# Tuning Al2O3 (C2/m) to a target band gap by way of the biaxial strain in the (001) plane

For Al2O3 (C2/m), the biaxial strain in the (001) plane is varied until the band gap is 4.27 eV within 0.03 eV. Each run is a PBE calculation in VASP. The settings open to us are limited to 0, +1.5, +3 and +4.5 %.

Run one is at +4.5 % and gives 3.82 eV. Result too low at the extreme setting used first. Only one side is left to try, starting with +1.5 %: 4.27 eV. The search ends with this run, as the result lies within the tolerance.